A crystal with the wanted ionisation energy among films with (11-20) faces

We search 14 films with (11-20) faces for one with an ionisation energy of 6.795 eV, give or take 0.070 eV, running rev-vdW-DF2 in CP2K for one candidate at a time. The structures come from an earlier relaxation with PBEsol, a different method from the one used here. Below, the table gives each candidate with its band gap from earlier calculations.

\begin{tabular}{lrrr}
\hline
candidate & crystal structure & film & band gap (eV) \\
\hline
CaScTlN2(11-20) & R3m & 5.1 Å & 1.06 \\
Al3InSb3As(11-20) & R3m & 4.3 Å & 0.88 \\
NaTaO3(11-20) & R3c & 8.2 Å & 2.92 \\
Zn3Hg2S5(11-20) & R3m & 7.8 Å & 1.49 \\
Al2SbAs(11-20) & P3m1 & 8.4 Å & 1.33 \\
Al2GaAs2P(11-20) & P3m1 & 4.0 Å & 1.90 \\
Pb3SeS2(11-20) & P-3m1 & 8.4 Å & 1.17 \\
Zn3CdHgS5(11-20) & R3m & 3.9 Å & 2.17 \\
SiGe3Sn2(11-20) & P3m1 & 6.3 Å, H-capped & 1.23 \\
ZnSnSbAs(11-20) & R3m & 4.3 Å & 0.65 \\
MgSnN2(11-20) & P3m1 & 3.4 Å & 1.29 \\
Ga3AlN4(11-20) & P3m1 & 4.7 Å & 1.38 \\
In5As2P3(11-20) & R3m & 8.4 Å & 1.06 \\
CdHgTeSe(11-20) & R3m & 6.7 Å & 0.87 \\
\hline
\end{tabular}

Among films with (11-20) faces, a larger band gap mostly goes with a higher ionisation energy, according to earlier results. The search uses this to pick candidates. The calculation for Zn3CdHgS5(11-20), our first pick, gives 5.966 eV. Since the value is too low, we try NaTaO3(11-20), which has a larger band gap (2.92 eV). Result: 6.773 eV. This crystal fits 6.795 eV, so the search closes after two runs.